Using r2SCAN in VASP 6.6.1, we look through 15 crystals that contain sodium one by one for a mean nearest-neighbour distance of 1.68 Å, within 0.06 Å. We already have the mean atomic mass for all the candidates. It is given in the table below.

| candidate | structure | mean atomic mass (u) |
|---|---|---|
| K5NaTe3 | P-62m | 66.81 |
| K3NaTe2O6 | P-3 | 40.96 |
| KNaH2SeS | Pm | 29.19 |
| NaLaAsI | P4/mmm | 90.93 |
| Na2SrGeS4 | I-42m | 41.81 |
| Na2CO3 | C2/m | 17.66 |
| NaSrAs | half-Heusler | 61.84 |
| Na2Te | antifluorite | 57.86 |
| Na2InH4BrO4 | P4/nmm | 25.73 |
| NaMnF3 | cubic perovskite | 26.98 |
| NaPF6 | Fm-3m | 20.99 |
| K5NaSb2 | P3m1 | 57.75 |
| NaIrS2 | P-3m1 | 69.83 |
| Na4Mg2SeS3 | Pmm2 | 31.57 |
| NaCu4Se3 | P4/mmm | 64.26 |

Earlier results for crystals that contain sodium show that those with a higher mean atomic mass mostly have a larger mean nearest-neighbour distance, which guides the choice.

The first candidate is Na2SrGeS4, and its mean nearest-neighbour distance comes out as 2.45 Å. Too high, then, so we look for a lower mean atomic mass and pick Na2CO3 (17.66 u). The result is 1.66 Å. That makes this the crystal we were after, and the search is complete.